### Searching crystals of two elements for a target Debye temperature

Among 12 crystals of two elements, we want the one whose Debye temperature lies within 10.0 K of 217.9 K. We calculate the Debye temperature for one candidate at a time with vdW-DF-C09, using SIESTA 5.4.2.

From earlier calculations, the mean nearest-neighbour distance of each candidate is already known:

```
candidate     structure  mean nearest-neighbour distance (Å)
InP            wurtzite                                2.565
SrH2               Pnma                                2.455
VRh3         Cu3Au type                                2.663
GaP            wurtzite                                2.375
SnSb          rock salt                                3.072
LaCu          CsCl type                                3.076
IrO2               Pa-3                                1.993
PdSe2              Pa-3                                2.542
VRu3         Cu3Au type                                2.664
Li2Se      antifluorite                                2.600
Ni3Si        Cu3Au type                                2.453
SiGe        zinc blende                                2.422
```

For crystals of two elements, previous results indicate that the Debye temperature mostly falls as the mean nearest-neighbour distance rises: a larger mean nearest-neighbour distance tends to mean a lower Debye temperature. The choice of candidate follows this trend. First up is VRh3, with a calculated Debye temperature of 547.1 K. To bring the value down toward the target, we try a larger mean nearest-neighbour distance. LaCu, at 3.076 Å, gives 158.6 K. The last two results, joined by a straight line, indicate a mean nearest-neighbour distance of about 3.013 Å. The next candidate is therefore SnSb, whose mean nearest-neighbour distance of 3.072 Å is closest, and the calculation gives 215.2 K. This crystal meets the target of 217.9 K within the tolerance, so it is the one we were looking for, found after three runs.